Calculations with PBE, run in VASP 6.6.1, were set up to find the strain along [001] under uniaxial stress at which the volume per atom of Ta2O5 (Pmmn) reached 14.00 Å³, give or take 0.01 Å³. Only a fixed set of settings was available for the simulations: -1.5, -1, -0.5 and 0 %.

The initial run was made at 0 % and gave 14.17 Å³.
With the current value too high, the search drew on a basic fact: stretching a crystal usually gives it more volume. Following it, the next run was made at -1 % and gave 14.07 Å³.
The last two runs, joined by a straight line, pointed to roughly -1.70 %. At -1.5 %, the closest setting on offer, the result was 14.01 Å³.
With that, the target of 14.00 Å³ was met, and the search stopped.